This search concerns 9 crystals that contain molybdenum, of which one with an effective electron mass within 0.1 mₑ of 1.3 mₑ is to be found. Each candidate is evaluated separately in SIESTA with vdW-DF-C09. Earlier calculations provide the minimum direct gap for every candidate, as shown below.

| candidate | structure | minimum direct gap (eV) |
|---|---|---|
| MoS2 | P6_3/mmc | 1.7 |
| Tl2MoO6 | P-31m | 0.9 |
| WMoO6 | Amm2 | 1.1 |
| HfCdMoO6 | P312 | 2.3 |
| Mo2Te3Se | Pmn2_1 | 0.8 |
| Al2MoO6 | P-31m | 2.1 |
| La2MoO6 | P-31m | 1.6 |
| CdMoSiO6 | P312 | 2.0 |
| MoSeS | P-6m2 | 1.0 |

The choice of candidates is guided by earlier results for crystals that contain molybdenum, in which a larger minimum direct gap mostly goes with a larger effective electron mass.

The search begins with Tl2MoO6, giving 0.4 mₑ.

To bring the value up, the next pick had a larger minimum direct gap. It was CdMoSiO6, whose minimum direct gap was 2.0 eV, and the result was 1.1 mₑ.

Joining the last two results by a straight line, the target corresponds to a minimum direct gap of approximately 2.3 eV. The calculation for HfCdMoO6, the nearest remaining candidate at 2.3 eV, gave 1.3 mₑ.

With this result inside the tolerance, the search among the crystals was concluded after three runs.